The aim is to find the strain along [0001] under uniaxial stress at which Ti2InN (P6_3/mmc) has a density of 6.610 g/cm³ (within 0.006 g/cm³), using PET-OMAD-S calculations carried out with UPET. At -1.5, 0, +1.5 and +3 %, and at no other setting, runs could be performed.

The search begins at +3 %, where the result is 6.567 g/cm³. Given that stretching a crystal usually lowers its density, and that the value so far is too low, the next setting is 0 %. It gives 6.655 g/cm³. Next, +1.5 % is chosen as the available setting nearest to +1.5 %, where a straight line through the last two results meets the target. It gives 6.614 g/cm³. This lies within the tolerance, so the search ends here.